Searching crystals that contain zirconium for a target band gap

We search 13 crystals that contain zirconium for a band gap of 5.14 eV, within 0.10 eV, calculating one candidate at a time with TASK in GPAW. All structures were taken after a relaxation with PBE.

The mean atomic mass of each candidate is already known and listed below.

```
candidate,structure,mean atomic mass (u)
Li2ZrWO6,R3,38.5
BaSrZrTiO6,Pmm2,46.0
Zr2HfTiO8,I-42m,44.7
ZrCoBi,half-Heusler,119.7
ZrTiPb2O6,R3m,64.9
Zr2HfSiO8,I-4m2,43.1
Zr2SiGeO8,Cmm2,34.3
ZrO2,I4_1/amd,41.1
Sr2ZrTiO6,I4/m,41.0
Zr2SiGeO8,I-4,34.3
ZrO2,P2_1/c,41.1
ZrHfSi2O8,I-4m2,37.8
Zr3Sn3N8,R3,53.0
```

Among crystals that contain zirconium, a higher mean atomic mass has mostly gone with a smaller band gap in earlier results, and the search uses this.

The calculation for Zr2HfTiO8, the first candidate, gives 4.28 eV. Since the value falls short of the target, Zr2SiGeO8 (I-4) follows, with a lower mean atomic mass of 34.3 u. It yields 5.24 eV. Its value matches the target of 5.14 eV within the tolerance, so this is the crystal the search looked for.